Looking through crystals that contain oxygen for the target band gap

This search covers 10 crystals that contain oxygen. The aim is a band gap of 2.389 eV, within 0.100 eV, calculated with PBEsol in the unnamed plane-wave code, one crystal after another. Earlier calculations supply the formation energy of the candidates. They appear in the following table.

| candidate | formation energy (eV/atom) |
|---|---|
| CaTiO3 (R-3) | -3.2073 |
| NbBiO4 (Pnna) | -2.1708 |
| Hf3GeO8 (Cmmm) | -3.0156 |
| Zn5CdO6 (P3m1) | -1.3692 |
| BaSrZn2O4 (Amm2) | -2.1169 |
| MnFeC2O6 (R32) | -1.3255 |
| TaNbO5 (Pmn2_1) | -2.7878 |
| HfTiO4 (I4_1/a) | -3.3294 |
| YIn3O6 (Pc) | -2.0952 |
| Cu2GeO3 (Cm) | -0.8065 |

Among crystals that contain oxygen, a higher formation energy mostly goes with a smaller band gap, according to earlier results. The search uses this to pick candidates.

TaNbO5 goes first, with a band gap of 2.123 eV. Since the value is too low, we try Hf3GeO8, which has a lower formation energy (-3.0156 eV/atom). Result: 2.459 eV. The result meets the target of 2.389 eV, so this crystal is the answer.